## Searching crystals that contain magnesium for a given band gap

Calculations with r2SCAN-L in VASP are run on 8 crystals that contain magnesium in turn. The aim is a band gap of 1.83 eV. The tolerance is 0.10 eV.

The table below gives the known mean nearest-neighbour distance of each candidate. The values are taken from earlier calculations.

```
candidate,structure,mean nearest-neighbour distance (Å)
Mg2SeS,R-3m,2.64
Mg4CdSe3S2,I-4m2,2.51
MgCuO2,P4/mmm,2.09
SrMg3,Fm-3m,3.30
Mg2AlCuS4,I-42m,2.31
MgCdTe2,P-3m1,3.00
MgCdS2,P-3m1,2.66
Mg2GeSnO6,C2/m,1.99
```

In earlier results for crystals that contain magnesium, the mean nearest-neighbour distance and the band gap mostly move in opposite directions. Candidates with a larger mean nearest-neighbour distance are therefore expected to have a smaller band gap. This guides the choice.

Candidate one is Mg2GeSnO6. It yields 2.64 eV. This result is too high. The next candidate therefore has a larger mean nearest-neighbour distance. It is Mg2AlCuS4, with a mean nearest-neighbour distance of 2.31 Å. Its result is 2.45 eV. The value is too high. Mg4CdSe3S2 is calculated next, because its mean nearest-neighbour distance of 2.51 Å is larger. The result is 2.45 eV. The result lies above the target. The search moves to a larger mean nearest-neighbour distance. The next candidate is MgCdS2, with 2.66 Å. It yields 1.76 eV. This is the crystal the search was looking for. It was found after four runs.